This search aimed to find the share of B replaced by C that brings the lattice parameter a of YB2 (P6/mmm) to 3.30 Å, within 0.01 Å. All runs used r2SCAN in VASP. Calculations could be set up at 0, 6.25, 12.5 and 25 % and at no other settings.

We started at 6.25 %, which gave 3.27 Å.

Because the value was too low and one run gave no direction, we made a second run at 25 %. It came out at 3.18 Å.

The last two runs, joined by a straight line, pointed to about 0.0 %. The next run was at 0 %, the nearest available setting, and gave 3.30 Å.

That result met the target of 3.30 Å, and no further runs were made.